Setting the mean nearest-neighbour distance of Nb2WMoSe8 (Imm2) by biaxial strain in the (010) plane

Which biaxial strain in the (010) plane gives Nb2WMoSe8 (Imm2) a mean nearest-neighbour distance of 2.579 Å? A deviation of up to 0.001 Å is accepted. The mean nearest-neighbour distance is calculated with PBE+D3(BJ) in VASP. The choice of setting is limited to 0, +1, +2 and +3 %.

The first run, at 0 %, gives 2.562 Å. The value so far is too low. Since stretching a crystal usually moves its atoms apart, the next setting is +1 %. It gives 2.568 Å. The linear estimate from the last two runs is about +2.8 %. We take +3 %, the nearest available, and obtain 2.582 Å. The results at +1 % and +3 % bracket the target. Next is +2 %, which lies between them. It gives 2.575 Å. No setting meets the target of 2.579 Å. The neighbouring settings +2 % and +3 % bracket it, but neither result is within the tolerance. The closer one is +3 %, with 2.582 Å. A straight line between the two results reaches 2.579 Å at about +2.6 %.